# Finding a crystal with a set density among crystals that contain nitrogen

The search covers 16 crystals that contain nitrogen, looking for a density of 6.1 g/cm³ within 0.4 g/cm³. I calculated the density for one candidate at a time, with PBEsol in SIESTA 5.4.2. The table below gives the mean atomic mass of each candidate, which was known in advance.

| candidate | structure | mean atomic mass (u) |
|---|---|---|
| Ga3SbAsPN2 | Cm | 58 |
| ScAl2GaIn2N6 | Cm | 40 |
| TiNbN | Pmn2_1 | 52 |
| ZrHf5C2N4 | C2/m | 89 |
| Nb4MoN5 | R-3m | 54 |
| Al5InP4N2 | Pm | 33 |
| GaAl3N4 | R-3m | 26 |
| HfTiVN3 | P-3m1 | 53 |
| Ca3Zr3In2N2 | P-4m2 | 65 |
| WN | wurtzite | 99 |
| GaInSbN | R3m | 80 |
| Zr2TiN3 | P2/m | 45 |
| Hf3Ge3N8 | R3 | 62 |
| Al2InSbN4 | Pm | 43 |
| Al2B4P3N3 | Cm | 19 |
| ZrMoN2 | P-6m2 | 54 |

Earlier results for crystals that contain nitrogen show that those with a higher mean atomic mass mostly have a higher density. That gives a sensible way to choose which candidate to try.

1. The first candidate is Ca3Zr3In2N2, and its density comes out at 5.5 g/cm³.
2. The value is too low. Going to a higher mean atomic mass leads to GaInSbN at 80 u, which gives 6.1 g/cm³.

That is close enough to 6.1 g/cm³, so the search stops with this crystal.